**Finding the right biaxial strain in the (010) plane for the density of NbW3Se8 (Pmm2)**

To find the biaxial strain in the (010) plane at which NbW3Se8 (Pmm2) has a density of 9.06 g/cm³ (within 0.02 g/cm³), I did a series of LDA runs with SIESTA 5.4.2. The calculations can only be run at -3, -2, -1 and 0 %.

I started at −2 %, which gave 9.20 g/cm³. Because stretching a crystal usually lowers its density, a value that is too high tells you which side of the range to search. I therefore went to 0 % and got 8.92 g/cm³. Fitting a straight line to the last two runs points to about −1.0 %. The run at −1 %, as close to that as the settings allow, gave 9.06 g/cm³. That falls within the tolerance, so no further runs were needed.